The task is to find, among 9 films with (100) faces, a crystal with an ionisation energy of 7.60 eV, to within 0.10 eV, calculating one candidate at a time with HSE03 in VASP 6.6.1. The crystal structures were relaxed beforehand with PBEsol, and these calculations start from those structures.

The earlier calculations give us the band gap of every candidate, as the table shows:

\begin{tabular}{lrrr}
\hline
candidate & crystal structure & film & band gap (eV) \\
\hline
Te2Se(100) & C2 & 14.4 Å & 0.8 \\
SiGeN2O(100) & P2\_1 & 19.2 Å & 4.2 \\
SnSiO4(100) & P-42\_1m & 8.9 Å & 3.4 \\
HfTiO4(100) & I-4m2 & 3.9 Å & 5.1 \\
Zn5TeSe2S2(100) & Imm2 & 6.0 Å & 2.1 \\
MgZnHgTe3(100) & Imm2 & 11.2 Å & 1.8 \\
Zn3CdHgSe5(100) & Imm2 & 8.2 Å & 1.9 \\
Si3SnCl(100) & – & 13 Å, H-capped, Cl at the surface & 1.2 \\
Ag2Se(100) & P2\_12\_12\_1 & 9.0 Å & 1.8 \\
\hline
\end{tabular}

Earlier results for films with (100) faces show that a larger band gap mostly goes with a higher ionisation energy, and we use that to pick the next candidate.

The first calculation is for Ag2Se(100), and the result is 5.83 eV. Since that is too low, SiGeN2O(100), with a larger band gap of 4.2 eV, is next. Result: 7.59 eV. That settles it: this crystal is the one we were looking for.